Exercise: screening crystals of space group F-43m for a target mean nearest-neighbour distance

Our target is a mean nearest-neighbour distance of 2.6220 Å, with a tolerance of 0.0200 Å. The candidates are 13 crystals of space group F-43m. We compute their mean nearest-neighbour distances one by one with r2SCAN in GPAW 26.7.0. The mean atomic mass of each candidate is already known. It is listed below.

```
candidate  mean atomic mass (u)
TiSiO4                     23.3
Li2InAg                    59.1
LuYAgOs                   140.5
Li2CuSn                    49.0
Ag2HgSn                   133.8
Li2InCu                    48.1
CaAu5                     170.8
CsRbPtI6                  130.5
AlCuAgPd                   76.2
AlCu2Ag                    65.5
Au5Sn                     183.9
Li2InAu                    81.4
LuYZnOs                   129.9
```

We can use a trend found in earlier results for crystals of space group F-43m. In these crystals, the mean nearest-neighbour distance is mostly larger where the mean atomic mass is higher. That guides our choice. The first candidate is Au5Sn. Its mean nearest-neighbour distance comes out as 2.9255 Å. That value is too high. A lower mean atomic mass should help, so we try Ag2HgSn (133.8 u). The result is 3.0144 Å. For Ag2HgSn, the value went the wrong way. So the mean atomic mass does not fully determine the outcome. The search goes on. We are above the target. We therefore move to a lower mean atomic mass. The candidate AlCuAgPd has 76.2 u and gives 2.6526 Å. From the last two points, a straight line predicts a mean atomic mass of roughly 71.3 u. The nearest remaining crystal is AlCu2Ag, with 65.5 u. It yields 2.6128 Å. That is close enough to 2.6220 Å. This crystal is our answer.